# Which of the crystals that contain sulfur has the required density?

Worked exercise: from a list of 16 crystals that contain sulfur, identify one with a density of 2.044 g/cm³, give or take 0.200 g/cm³. The calculations use PBE in the unnamed plane-wave code and are done one by one.

We start from the following table, which gives the known mean atomic mass of each candidate.

```
candidate            mean atomic mass (u)
Au2TeS3 (F222)                      103.0
ZrGa2S2 (P4mm)                       59.0
Ga3S (Cu3Au type)                    60.3
CdS (P4_2/mnm)                       72.2
Cd3SeS2 (P3m1)                       80.1
Sb3S2 (R3m)                          85.9
GeS3 (Cu3Au type)                    42.2
Tl2S (antifluorite)                 146.9
Cd3Se2S (I-4m2)                      87.9
InGe3S2 (I4/mmm)                     66.1
Zn3S2O (I-4m2)                       46.0
InBS3 (R-3c)                         44.4
Na2S3 (R-3m)                         28.4
Be3Se2S (Imm2)                       36.2
Zn4Se3S (P-43m)                      66.3
MgCdS4 (I4/mmm)                      44.2
```

Earlier results for crystals that contain sulfur show that those with a higher mean atomic mass mostly have a higher density. We use this to guide the choice.

The first candidate is GeS3, whose density comes out at 3.975 g/cm³. The result is above the target. The next candidate should have a lower mean atomic mass, and Na2S3, at 28.4 u, gives 1.934 g/cm³. That matches the target of 2.044 g/cm³, so this crystal is the one sought.